The task is to determine the biaxial strain in the (001) plane that brings the density of VCrNi8 (P4/m) to 9.05 g/cm³, allowing a deviation of 0.01 g/cm³. Each run is an HSE06 calculation in the unnamed code. Consider only -2.4, -1.2, 0, +1.2 and +2.4 %, since runs at any other setting are not possible here.

We begin at 0 % and obtain 8.98 g/cm³.

The value so far is too low. Since stretching a crystal usually lowers its density, the next setting is -2.4 %. It gives 9.13 g/cm³.

A straight line through the last two runs reaches the target at about -1.1 %. The nearest available setting is -1.2 %, which gives 9.05 g/cm³.

This lies within the tolerance, and the search ends.